Biaxial strain in the (001) plane as a means of setting the volume per atom of Si3Ge2 (C2/m)

This page records a search for the biaxial strain in the (001) plane that brings the volume per atom of Si3Ge2 (C2/m) to 21.452 Å³ (tolerance 0.060 Å³), using PBEsol as implemented in GPAW 26.7.0. The setting may take the values -2.4, -1.2, 0, +1.2 and +2.4 % and no others.

A first calculation at 0 % gives a value of 21.166 Å³.

So far the value is too low. It is known that stretching a crystal usually gives it more volume. The search therefore continues with +1.2 %, and the result is 21.491 Å³. The search ends at +1.2 %, where the value of 21.491 Å³ meets the target. In total, two runs were needed.